Dependence of the density of Mn2CdTe3 (P-6m2) on strain along [0001] under uniaxial stress

Calculations with MACE-MPA-0 in MACE 0.3.16 are used to find the strain along [0001] under uniaxial stress at which the density of Mn2CdTe3 (P-6m2) is 6.407 g/cm³, within 0.006 g/cm³. Calculations can be carried out only at -2, -1, 0, +1 and +2 %.

A first calculation at −1 % gives 6.437 g/cm³.

The current value is too high. It is known that stretching a crystal usually lowers its density. The search therefore moves to 0 %, which yields 6.408 g/cm³.

With this result inside the tolerance, the search ends.